**Finding the share of Ta replaced by V at which TaNbC2 (C2/m) reaches a target density of states near the Fermi level**

At which share of Ta replaced by V does the density of states near the Fermi level of TaNbC2 (C2/m) reach 0.44 states/eV per atom, within 0.01 states/eV per atom? We answer this with r2SCAN calculations in VASP. The atomic positions and cells had been relaxed with PBEsol before these runs. Only a fixed set of settings can be used. These are 0, 33.3, 66.7 and 100 %.

We start at 66.7 %. The result is 0.39 states/eV per atom. We are below the target. To find the direction, we also run at 100 %. This gives 0.44 states/eV per atom. This is close enough to 0.44 states/eV per atom. The search ends after two runs.